The task is to find the pressure that brings the lattice parameter a of TiB2 (P6/mmm) to 3.0225 Å, within 0.0020 Å. Calculations with PBE in ABINIT answer it. At present the workflow accepts just the settings 0, 2.5, 5 and 7.5 GPa.

The first result is 3.0345 Å, at 0 GPa. The current value is too high, and pressure usually shortens the lattice parameters. The next run therefore uses 2.5 GPa and returns 3.0259 Å. We move in the right direction but fall short, so the next run is at 5 GPa, further on. It yields 3.0177 Å. Neither 2.5 GPa nor 5 GPa reaches the tolerance, although 3.0225 Å lies between their results. The search therefore stops with 2.5 GPa as the nearest setting, giving 3.0259 Å, and estimates by a straight line that the target falls at about 3.5 GPa.